The goal is a lattice parameter b of 4.0348 Å for BiSCl (Pnma), with a tolerance of 0.0090 Å. We vary the share of Cl replaced by I and calculate each case with r2SCAN+D3(BJ) in VASP. Not every setting can be computed. The runs are limited to 0, 25, 50, 75 and 100 %.

A first calculation at 100 % gives 4.1727 Å. The first setting tried was the outermost one available. The value it produced was too high. Only one direction is left open. The next run uses 75 % and returns 4.1280 Å. Following the straight line through the last two runs leads to about 23 %. So the next run is at 25 %, which yields 4.0381 Å. This is within the tolerance of the target, so the search ends after three runs.